The search concerns which of 9 crystals of two elements has a band gap of 5.23 eV to within 0.10 eV. Candidates are evaluated one by one using HSE06@PBE in GPAW. The crystal structures were not relaxed in these calculations but taken from a prior relaxation with PBE+D3(BJ). Known values of the mean atomic mass are given for all candidates in the following table.

| candidate | structure | mean atomic mass (u) |
|---|---|---|
| Se5S4 | P1 | 58.12 |
| TeF4 | P2_12_12_1 | 40.72 |
| HC | P-3m1 | 6.51 |
| ZnSe | P4/nmm | 72.18 |
| CaCl2 | R-3m | 36.99 |
| BiS2 | C2/m | 91.03 |
| SnS2 | P6_3mc | 60.94 |
| GeP | C2/m | 51.80 |
| As2S3 | P2_1/c | 49.20 |

Among crystals of two elements, a smaller band gap has mostly been found together with a higher mean atomic mass in earlier work. The selection is guided accordingly.

Calculation of the first candidate, ZnSe, gives 2.48 eV. As the result is too low, TeF4 is calculated next, its mean atomic mass of 40.72 u being lower. It yields 5.18 eV. With this value, the target of 5.23 eV is reached, and this crystal was taken as the answer after two runs.